Our question is simple to state: what strain along [0001] under uniaxial stress brings the uniaxial stress of NbPt6Mo (P-6m2) to -3.00 GPa, to within 0.60 GPa? Calculations with PET-OMat-S in UPET will tell us. Runs are available at -2, -1, +1 and +2 % and at no other settings.

Our starting point is +2 %, which gives 5.38 GPa.

It helps to recall that more stretching needs more tensile stress. With the value too high, this points us toward -1 %, which gives -3.15 GPa.

That result is close enough to -3.00 GPa, and we can stop.